Among 10 films with (100) faces that contain palladium, a crystal with a maximum atomic spin moment of 0.873 μB within 0.050 μB is sought. The maximum atomic spin moment is calculated for one candidate at a time, with LDA in SIESTA. The crystal structures had been relaxed beforehand with PBEsol.

Earlier calculations give the density of states near the Fermi level of every candidate, as listed in the following table.

| candidate | crystal structure | film | DOS within 0.2 eV of the Fermi level (states/eV per atom) |
|---|---|---|---|
| Ni3Pd(100) | Pmmn | 6.2 Å | 2.02 |
| Ni5Pd2(100) | C2/m | 12.0 Å | 1.72 |
| NiPd(100) | C2/m | 17.1 Å | 1.66 |
| Co4Pd3(100) | – | 10 Å, Pd at the surface | 1.10 |
| Co4Pd2Ir(100) | – | 10 Å, Ir at the surface | 1.20 |
| Co4Pd2Pt(100) | – | 10 Å, Pt at the surface | 1.13 |
| Co3Pd(100) | Imm2 | 5.1 Å | 1.32 |
| Co4NiPd2(100) | – | 10 Å, Ni at the surface | 1.20 |
| FeCo2Pd2(100) | C2/m | 10.9 Å | 1.09 |
| CoPd(100) | Pmmn | 9.2 Å | 1.10 |

Among films with (100) faces that contain palladium, a higher density of states near the Fermi level has mostly gone with a smaller maximum atomic spin moment in earlier results. The choice of candidate is guided by this.

The first candidate is Co4NiPd2(100), with a calculated maximum atomic spin moment of 1.746 μB. With the result too high, Ni5Pd2(100) is calculated next, as its density of states near the Fermi level of 1.72 states/eV per atom is higher. The value obtained is 0.848 μB. The crystal sought is thereby found, and no further candidates are examined.